Ga2In3Sb5 (R3m): setting the volume per atom with the biaxial strain in the (0001) plane

We want to find the biaxial strain in the (0001) plane at which Ga2In3Sb5 (R3m) has a volume per atom of 30.06 Å³, give or take 0.07 Å³. To find it, we run LDA calculations in CP2K 2026.2. The available settings are limited to -3, -2, -1 and 0 %.

At 0 %, the first calculation yields 31.38 Å³. Our current value is too high, and stretching a crystal usually gives it more volume. The search therefore moves to -2 %, which gives 30.50 Å³. The last two runs, joined by a straight line, put the target at roughly -3.0 %. At -3 %, the closest setting to that, the result is 30.06 Å³. The result is close enough to the target, so we are done after three runs.